Which of the crystals that contain oxygen has the required band gap

Which of 9 crystals that contain oxygen has a band gap of 2.4 eV, within 0.1 eV? To answer this, we calculate the band gap of one candidate after another with vdW-DF3-opt2 in Quantum ESPRESSO. Before these calculations, the structures were relaxed with a different method, r2SCAN. For all candidates, the mean atomic mass is known in advance. The values are as follows.

| candidate | structure | mean atomic mass (u) |
|---|---|---|
| Ca3MgO4 | Cmmm | 26.1 |
| V2O5 | Pmmn | 26.0 |
| InWO4 | Cmmm | 60.4 |
| Sr2Ca2BiSbO | I4mm | 86.0 |
| ZrHf2TiO2 | C2/m | 88.0 |
| CaPdS2O | Cmcm | 45.3 |
| BaPdS2O | Cmcm | 64.8 |
| Na3SbO4 | P-43n | 31.8 |
| LaTaO4 | Cmc2_1 | 64.0 |

Earlier results for crystals that contain oxygen show that those with a higher mean atomic mass mostly have a smaller band gap. This guides the choice of the next candidate.

For CaPdS2O, the first candidate, the band gap is found to be 0.0 eV.

The value lies below the target, which points to a crystal with a lower mean atomic mass. For Ca3MgO4, with 26.1 u, the result is 3.9 eV.

A straight line through the last two results puts the target at a mean atomic mass of about 33.5 u. Of the remaining candidates, Na3SbO4 comes nearest (31.8 u), and it gives 2.4 eV.

This meets the requirement, and the search is complete after three runs.